# Matching a required band gap within a set of crystals that contain fluorine

Our goal is a crystal with a band gap of 0.885 eV, allowing 0.100 eV either way. There are 14 crystals that contain fluorine to choose from, and each calculation, done with rev-vdW-DF2 in VASP 6.6.1, covers one of them.

Here is the formation energy of each candidate, taken from earlier calculations.

```json
[
  {"candidate": "CuSn2SbF8 (P4mm)", "formation energy (eV/atom)": -2.033},
  {"candidate": "SrBiS2F (P4/nmm)", "formation energy (eV/atom)": -1.947},
  {"candidate": "ZnCd2F6 (Immm)", "formation energy (eV/atom)": -2.258},
  {"candidate": "BeCdH2F2 (Cmmm)", "formation energy (eV/atom)": -1.241},
  {"candidate": "SiSnSe2F2 (Pmn2_1)", "formation energy (eV/atom)": -1.316},
  {"candidate": "BaSn2PbF8 (C2/m)", "formation energy (eV/atom)": -2.782},
  {"candidate": "VFeS2F2 (Pmm2)", "formation energy (eV/atom)": -1.413},
  {"candidate": "Ga2PF (R3m)", "formation energy (eV/atom)": -0.998},
  {"candidate": "SnPbNF (Pmm2)", "formation energy (eV/atom)": -0.654},
  {"candidate": "GeSnF4 (P4/nmm)", "formation energy (eV/atom)": -2.158},
  {"candidate": "SnPbPF (Amm2)", "formation energy (eV/atom)": -0.673},
  {"candidate": "MgSnF4 (Pmn2_1)", "formation energy (eV/atom)": -2.890},
  {"candidate": "MgAu2F12 (P-4m2)", "formation energy (eV/atom)": -1.358},
  {"candidate": "MoSbF (P-6m2)", "formation energy (eV/atom)": -0.444}
]
```

To choose the next candidate, we use a trend from earlier results for crystals that contain fluorine: where the formation energy is higher, the band gap is mostly smaller. We start with SnPbNF, which gives 0.000 eV. Being below the target, the result points to a lower formation energy. For BeCdH2F2 (formation energy −1.241 eV/atom), the calculation gave 3.213 eV. From the last two results, a straight line points to a formation energy of about −0.816 eV/atom. Among those left, SnPbPF is closest with −0.673 eV/atom. The calculation gives 0.000 eV. A straight line through the last two results puts the target at a formation energy of about −0.829 eV/atom. Of the remaining candidates, Ga2PF comes nearest (−0.998 eV/atom), and it gives 0.870 eV. That matches the target of 0.885 eV, so the search ends with this crystal.